The task is to determine at which biaxial strain in the (11-20) plane the minimum direct gap of Mg2ZnCdO4 (P3m1) comes to 1.07 eV within 0.01 eV. Each run is an r2SCAN calculation in VASP. The crystal structures used here had been relaxed beforehand with another method, PBE. Only the settings 0, +1.2, +2.4 and +3.6 % are open to calculation, so the search proceeds over this list alone.

The first run, at +1.2 %, gives 1.12 eV. That lies too high, but with only one result we cannot yet tell which way to move. A second run at +2.4 % gives 1.07 eV. The result lies within the tolerance, and the search for 1.07 eV is complete after two runs.